For BN (single layer), the biaxial strain in its plane is varied until the calculated mean nearest-neighbour distance equals 1.431 Å within 0.002 Å. All runs use GFN1-xTB in tblite 0.8.0. Calculations are available only at the following settings: -1, 0, +1 and +2 %.

The first run, at 0 %, gives 1.445 Å.

At this stage the result is too high. It is known that stretching a crystal usually moves its atoms apart. The search therefore moves to -1 %, where the value is 1.431 Å. This is within the tolerance of the target, and the search ends.